### Finding the biaxial strain in the (001) plane that sets the maximum zone-centre phonon frequency without LO shift of Si3C5 (P-43m)

Calculations with PBE in VASP 6.6.1 are used to locate the biaxial strain in the (001) plane at which the maximum zone-centre phonon frequency without LO shift of Si3C5 (P-43m) equals 920.3 cm⁻¹ to within 2.0 cm⁻¹. Runs are available only at -2.25, -1.5, -0.75 and 0 %.

Run 1 at 0 %: 882.2 cm⁻¹. The starting run, at the edge of the range, returned a value below the target. This leaves settings on a single side. The run with -1.5 % follows and yields 906.9 cm⁻¹. From the last two runs, a straight line places the target at roughly -2.31 %, so the nearest available setting, -2.25 %, is run next and gives 919.1 cm⁻¹. The search ends at -2.25 %, where the value of 919.1 cm⁻¹ is within tolerance.